This search covers 8 crystals that contain molybdenum. The target is a formation energy of -0.57 eV/atom, with a tolerance of 0.04 eV/atom, and I calculate the candidates singly with rev-vdW-DF2 in VASP. For every candidate I already have the mean atomic mass, given in this table.

| candidate | mean atomic mass (u) |
|---|---|
| MoSnS4 (C2/m) | 57.1 |
| ZrW2MoS8 (P-6m2) | 67.6 |
| MoSnTe2Se2 (P-6m2) | 104.6 |
| MoTeS (P-6m2) | 85.2 |
| WMo3Te8 (Pm) | 124.4 |
| MoGeSe2S2 (Cm) | 65.1 |
| Mo2Sn2Te5Se3 (P3m1) | 108.7 |
| WMoO6 (P4/n) | 47.0 |

For crystals that contain molybdenum, the formation energy is mostly higher where the mean atomic mass is higher, according to earlier results. This guided my choice.

First I calculated ZrW2MoS8, and the formation energy is -1.06 eV/atom. The value is too low. So the next pick is MoTeS, whose mean atomic mass is higher, at 85.2 u. It gives -0.57 eV/atom. I therefore ended the search here, since this is the crystal I set out to find.